Which of the crystals of space group P4mm has the wanted elastic constant C11

The target is an elastic constant C11 of 288.2 GPa, within 8.0 GPa. There are 12 crystals of space group P4mm to choose from. Candidates are calculated one by one, using MACE-MPA-0 in MACE 0.3.16.

The volume per atom of every candidate is known from earlier calculations. Here they are.

\begin{tabular}{lr}
\hline
candidate & volume per atom (Å³) \\
\hline
Al2NiCuRu2 & 12.9 \\
ZrTaNbRu3 & 16.7 \\
AlCu2Ag & 14.0 \\
Ag3Ir3Sb2 & 17.7 \\
AlCoRuGe & 12.7 \\
Al3CuPtIr & 13.7 \\
AlNiCuAg & 13.6 \\
Ti7Al4Ag3 & 16.6 \\
Ga2Fe3Co3Ir2 & 12.7 \\
MnCoNi3Pt3 & 13.3 \\
Al5Co2PtRu2 & 13.0 \\
Hf3CrC2N2 & 11.5 \\
\hline
\end{tabular}

Among crystals of space group P4mm, a larger volume per atom mostly goes with a lower elastic constant C11. Earlier results show this. We use it to pick the next candidate. First comes AlCoRuGe. Its result is 348.1 GPa. That is too high. So the next crystal should have a larger volume per atom. The choice is AlCu2Ag, with a volume per atom of 14.0 Å³. It gives 109.5 GPa. Use a straight line through the two latest results. It suggests a volume per atom of about 13.0 Å³. The nearest candidate left is Al5Co2PtRu2, at 13.0 Å³. It gives 299.6 GPa. Too high. The next candidate needs a larger volume per atom. That is MnCoNi3Pt3, at 13.3 Å³. Its result is 291.6 GPa. That is close enough to 288.2 GPa. So this crystal is the answer. It took four runs.